The aim is to find the biaxial strain in the (001) plane at which the mean nearest-neighbour distance of TiO2 (C2/m) reaches 1.8981 Å, to within 0.0030 Å. This is answered with Buckingham calculations in LAMMPS 22 Jul 2025. It should be borne in mind that the workflow permits runs at -3, -1.5, 0, +1.5 and +3 % alone.

The first run, at 0 %, gives 1.8849 Å. It is known that stretching a crystal usually moves its atoms apart. With the present value too low, the search therefore moves to +3 %, which returns 1.9123 Å. On a linear estimate from the two most recent runs, the target lies near +1.4 %. A run at +1.5 %, the nearest available setting, gives 1.8983 Å. This falls within tolerance, so the search is complete after three runs.